For CaAg2S2 (P-3m1), we need the pressure at which its mean nearest-neighbour distance comes to 2.5193 Å within 0.0080 Å. We find it with HSE06 runs in VASP 6.6.1. Runs can only be done at 0, 5, 10 and 20 GPa.

First, at 10 GPa: 2.5789 Å. It is known that pressure usually brings the atoms closer together. As the current value is too high, the search moves to 20 GPa and obtains 2.5149 Å. Since this falls within the tolerance, no further run is needed. By interpolation, the setting for exactly 2.5193 Å is about 19.31 GPa.